Here the task is to pick, out of 17 crystals that contain indium, one whose formation energy is -2.53 eV/atom, within 0.06 eV/atom. Each candidate is run separately with rSCAN in VASP 6.6.1. From earlier calculations, the mean nearest-neighbour distance of each candidate is already known:

```
candidate      structure  mean nearest-neighbour distance (Å)
LiInAg2          Heusler                               2.8471
Al3Ga3In2N8           Pm                               1.9289
InSb         zinc blende                               2.8411
GaInN2             P-4m2                               2.0165
InFe3         Cu3Au type                               2.6929
AlInBi2             P3m1                               2.8127
Al2GaInSb4           R3m                               2.6857
In2AsP             P-4m2                               2.5864
InAlSb2             P3m1                               2.7194
AlInO3              C2/m                               1.9206
InSi            wurtzite                               2.5684
AlGaInAs3           P3m1                               2.4857
In2AsP                Cm                               2.5779
AlGaIn2N4             Pm                               1.9624
InBP2              P-4m2                               2.1789
ScAl2InN4           P3m1                               1.9438
In2AsP               R3m                               2.5791
```

Among crystals that contain indium, a larger mean nearest-neighbour distance mostly goes with a higher formation energy, at least in earlier results. That is a useful guide here.

I began with InSb and got a formation energy of -0.24 eV/atom. That is too high, so a crystal with a smaller mean nearest-neighbour distance comes next: AlInO3, whose mean nearest-neighbour distance is 1.9206 Å. It gives -2.50 eV/atom. It falls within the tolerance, so the crystal has been found.